Which biaxial strain in the (110) plane gives AlSb (zinc blende) an in-plane stress of 1.586 GPa, allowing 0.300 GPa? The answer comes from calculations with PBEsol, run in GPAW 26.7.0. Runs can only be done at -3, -1.5, +1.5 and +3 %. Nothing in between is available.

We start at −3 % and obtain −3.345 GPa. The value so far is too low. Since more stretching needs more tensile stress, the next run moves to +1.5 %, which gives 1.604 GPa. This meets the tolerance, which ends the search after two runs.